## Selecting one of the crystals that contain chromium by its formation energy

Calculations with AM05 in VASP were made one candidate at a time to find which of 8 crystals that contain chromium had a formation energy of 1.21 eV/atom, with a tolerance of 0.03 eV/atom.

The volume per atom of each candidate was known from earlier calculations and is listed in the following table.

| candidate | structure | volume per atom (Å³) |
|---|---|---|
| CrSi | P6_3/mmc | 16.485 |
| CrSi | zinc blende | 19.565 |
| VCrB7C | Pm | 7.232 |
| TiCr3N4 | Pm-3m | 8.719 |
| Cr2Ga | I4/mmm | 12.036 |
| CrSi | CsCl type | 11.432 |
| Cr4AlGa | P4/nmm | 12.097 |
| Cr2Al | I4/mmm | 12.166 |

Earlier results for crystals that contain chromium had shown that those with a larger volume per atom mostly had a higher formation energy, and this guided the choice.

For CrSi (CsCl type), the first candidate, the formation energy was -0.18 eV/atom. As the value was below the target, CrSi (P6_3/mmc) was calculated next, having a larger volume per atom, 16.485 Å³. It gave 0.52 eV/atom. This was too low, so a crystal with a larger volume per atom was taken next: CrSi (zinc blende), whose volume per atom was 19.565 Å³. It gave 1.20 eV/atom. With this, the crystal in question had been found, and the search concluded.